To find the biaxial strain in the (0001) plane that brings the volume per atom of ZnSe (wurtzite) to 22.41 Å³ (within 0.05 Å³), I ran a series of PBEsol calculations with VASP. For this one, runs can be done at -1, 0, +1 and +2 % and nowhere in between.

The first run, at +1 %, gives 22.73 Å³. At this point the result is too high. The physics helps here: stretching a crystal usually gives it more volume. So −1 % is the sensible next step, and it returns 22.11 Å³.

From the last two results, a straight line hits the target at roughly 0.0 %. The nearest setting, 0 %, gives 22.42 Å³. That meets the target within the tolerance, and the search ends here.